A formation energy of -0.35 eV/atom, within 0.01 eV/atom, is sought among 11 crystals that contain copper. Candidates are calculated one after another with SG4 in VASP. The table lists the candidates with their mean nearest-neighbour distance. The values come from earlier calculations.

```
candidate     structure  mean nearest-neighbour distance (Å)
Ga3CuP2Se2        P-4m2                               2.3579
Al2CuAgTe4          I-4                               2.5991
CuAgPdSn           Pmmm                               2.7582
CuAu7             Fm-3m                               2.8490
AlCuSeS      I2_12_12_1                               2.2989
Cu2ZnSnSe4          I-4                               2.4186
In3CuSb2Te2       P-4m2                               2.7173
Cu2ZnSnSe4        I-42m                               2.4173
ZnCu2GeTe4         Ama2                               2.5510
Ga3CuP2Te2        P-4m2                               2.4289
TlCu2BSe4           I-4                               2.2339
```

For crystals that contain copper, earlier results link a larger mean nearest-neighbour distance with a higher formation energy in most cases. The choice of the next candidate followed this rule.

The first candidate is ZnCu2GeTe4. Its formation energy is -0.11 eV/atom. This is too high. A crystal with a smaller mean nearest-neighbour distance is next. This is AlCuSeS, with a mean nearest-neighbour distance of 2.2989 Å. It gives -0.65 eV/atom. A straight line through the two latest results points to a mean nearest-neighbour distance near 2.4390 Å. Ga3CuP2Te2 has a mean nearest-neighbour distance of 2.4289 Å, the closest among those left. The result is -0.25 eV/atom. From the last two results, a linear estimate gives a mean nearest-neighbour distance of about 2.3964 Å. The next candidate is Cu2ZnSnSe4 (I-42m), with 2.4173 Å. It gives -0.34 eV/atom. This crystal is the one sought. The search needed four runs in total.